Problem: which of 12 crystals that contain manganese has a maximum lasting d-shell moment of 3.33 μB, to within 0.10 μB? We calculate the maximum lasting d-shell moment with PBEsol+DMFT in w2dynamics, one candidate at a time. Before the calculations, all structures were relaxed with a different method, PBEsol. The DMFT results are for the paramagnetic state at 600 K.

Previous calculations have already given the maximum instantaneous d-shell moment of all candidates, summarised below.

```
candidate   structure  max. instantaneous moment of a d shell (μB)
MnFe3Co2        P-3m1                                         2.72
Mn4Co2SiSn      P-4m2                                         3.33
MnSn           P6/mmm                                         2.81
Mn3Pt        P6_3/mmc                                         2.07
Mn3N            P-6m2                                         2.12
MnCo2Ge       Heusler                                         3.55
MnFe        CsCl type                                         2.68
Mn3Ge        P6_3/mmc                                         2.43
La2MgMnO6         R-3                                         3.12
BaMn2In2       I4/mmm                                         3.84
MnFeIr6        P4/mmm                                         2.35
La2MnNiO6         R-3                                         3.15
```

Among crystals that contain manganese, a larger maximum instantaneous d-shell moment has so far mostly gone with a larger maximum lasting d-shell moment. This guides the choice of the next candidate.

Our first candidate, La2MnNiO6, gives 2.96 μB.

The result is below target, so Mn4Co2SiSn, with a larger maximum instantaneous d-shell moment of 3.33 μB, is next. It gives 3.08 μB.

Fitting a straight line to the last two results points to a maximum instantaneous d-shell moment of about 3.71 μB. The nearest candidate left is BaMn2In2 with 3.84 μB, and we find 3.74 μB.

The linear estimate through the last two points is a maximum instantaneous d-shell moment of about 3.52 μB. We calculate MnCo2Ge, whose maximum instantaneous d-shell moment of 3.55 μB is closest, and get 3.37 μB.

That makes it the crystal we set out to find.